Screening crystals of space group P-3m1 for a given density

Question: which of 10 crystals of space group P-3m1 reaches a density of 3.697 g/cm³, within 0.100 g/cm³? I compute candidates one by one using LDA in CP2K 2026.2.

For guidance, here is the mean atomic mass of each candidate, known beforehand.

| candidate | mean atomic mass (u) |
|---|---|
| Mg3H4Se5 | 39 |
| Al2SeS | 41 |
| GaInS2 | 62 |
| TiAl2 | 34 |
| Si2Sn | 58 |
| AlB2As3 | 46 |
| GaInSe2 | 86 |
| GaInTe2 | 110 |
| In2Ge2Te5 | 113 |
| ZnCd5O6 | 60 |

I rely on a trend from earlier results for crystals of space group P-3m1: those whose mean atomic mass is higher mostly have a density that is higher.

1. Starting with GaInS2, I obtain 4.523 g/cm³.
2. Too high. I pick AlB2As3, with a lower mean atomic mass of 46 u, and get 4.803 g/cm³.
3. For AlB2As3, the value went the wrong way, which shows that the mean atomic mass is only part of the picture. Since the value is above the target, a crystal with a lower mean atomic mass is chosen next. This is TiAl2 (34 u), which gives 3.584 g/cm³.
4. A straight line through the last two results puts the target at a mean atomic mass of about 35 u. Of those left, Mg3H4Se5 comes nearest (39 u), and it gives 3.660 g/cm³.

This crystal fits the requirement. Search complete.